## Crystals of three elements: selection of a candidate by volume per atom

The question addressed is which of 12 crystals of three elements reaches a volume per atom of 13.8 Å³, within 0.6 Å³. The volume per atom is obtained candidate by candidate from PBE calculations in VASP 6.6.1. Known values of the mean atomic mass are listed for each candidate in the table below.

| candidate | mean atomic mass (u) |
|---|---|
| In2Au2Bi (P3m1) | 166.5 |
| Al4Ni15Sb (P4/mmm) | 55.5 |
| V5W5Si6 (Cm) | 83.9 |
| YAl5N6 (R32) | 25.7 |
| Fe3RuSn4 (R3) | 92.9 |
| HoTlFe (Pnma) | 141.7 |
| GaSbTe3 (Immm) | 114.9 |
| InCuAu (Imma) | 125.1 |
| Al2CoNi (Pm) | 42.9 |
| Tm4Al16Fe3 (P4/mmm) | 55.4 |
| Be3AsP (Pmm2) | 26.6 |
| MnMoO4 (Cmmm) | 35.8 |

The choice of candidates is guided by earlier results for crystals of three elements, in which a higher mean atomic mass mostly accompanies a larger volume per atom. The first calculation, for GaSbTe3, gives 30.1 Å³. As the result exceeds the target, the next candidate should have a lower mean atomic mass. YAl5N6, at 25.7 u, is chosen and yields 11.2 Å³. The last two results, joined by a straight line, point to a mean atomic mass of about 38.0 u. Calculation for the nearest remaining candidate, MnMoO4 with 35.8 u, returns 10.8 Å³. The result for MnMoO4 moved away from the target, contrary to the rule of thumb. The mean atomic mass is evidently not the only factor, and the search continues. Since the result is too low, the search moves to a higher mean atomic mass. The candidate Al4Ni15Sb, whose mean atomic mass is 55.5 u, gives 11.6 Å³. As the result falls short of the target, the next candidate should have a higher mean atomic mass. V5W5Si6, at 83.9 u, is chosen and yields 13.9 Å³. This crystal therefore meets the target of 13.8 Å³, and the search concludes after five runs.